Using LDA in GPAW, the formation energy is calculated candidate by candidate until one of the 16 crystals that contain aluminium comes within 0.1000 eV/atom of -0.7890 eV/atom.

The table below lists the mean nearest-neighbour distance of each candidate, taken from earlier calculations.

```
candidate      structure  mean nearest-neighbour distance (Å)
YScAlInN4           Pmm2                                2.183
Ti4TaAl9Mo2         Pmmm                                2.730
Al3Rh              P-6m2                                2.589
Nb4Al3            P6/mmm                                2.587
AlGaIn2As4         P-42m                                2.488
SrAl2C2            P-3m1                                2.210
AlN          zinc blende                                1.884
GaAl3As4           P-43m                                2.439
AlGaO3               R32                                1.898
AlAgSeS              R3m                                2.299
Al2InAsP2           Imm2                                2.405
Al5Mo             P6_322                                2.717
Al2SeS               R3m                                2.365
Al3InSb4           P-43m                                2.662
ScZnAlO4            Imma                                1.939
TiAlCuPt           F-43m                                2.614
```

Guided by earlier results for crystals that contain aluminium, the search assumes that a larger mean nearest-neighbour distance mostly means a higher formation energy. The first candidate is Al5Mo, and its formation energy comes out as -0.2463 eV/atom. The result exceeds the target. Moving to a smaller mean nearest-neighbour distance, the next candidate is Nb4Al3 (2.587 Å), which gives -0.2657 eV/atom. Since the value is above the target, a candidate with a smaller mean nearest-neighbour distance is chosen: GaAl3As4, at 2.439 Å. Its result is -0.4276 eV/atom. The last two results, joined by a straight line, point to a mean nearest-neighbour distance near 2.109 Å. Next is YScAlInN4, whose mean nearest-neighbour distance of 2.183 Å is the closest remaining. The result is -1.2994 eV/atom. Drawing a straight line through the last two points, the target lies near a mean nearest-neighbour distance of 2.333 Å. The closest candidate left is Al2SeS, at 2.365 Å, with a result of -0.8122 eV/atom. Here the search is complete. This is the crystal that matches -0.7890 eV/atom.